Setting the band gap of TiO2 (I4_1/amd) through control of strain along [001] under uniaxial stress

The aim is to find the strain along [001] under uniaxial stress that brings the band gap of TiO2 (I4_1/amd) to 2.17 eV within 0.01 eV, using PBEsol calculations performed in FLEUR. The available runs are restricted to the settings -2.4, -1.2, 0, +1.2 and +2.4 %.

Starting at 0 %, the calculation returns 2.09 eV. This is below the target, and a single run does not show in which direction to move. A second run is therefore made at +1.2 %. It gives 2.15 eV. The last change went the right way but fell short, so the next run is made further on, at +2.4 %. It gives 2.20 eV. Neither +1.2 % nor +2.4 %, which are neighbours among the available settings, gives a result within the tolerance, although the target of 2.17 eV lies between them. The nearest is +1.2 % with 2.15 eV. Interpolating linearly, the target would be reached at about +1.7 %.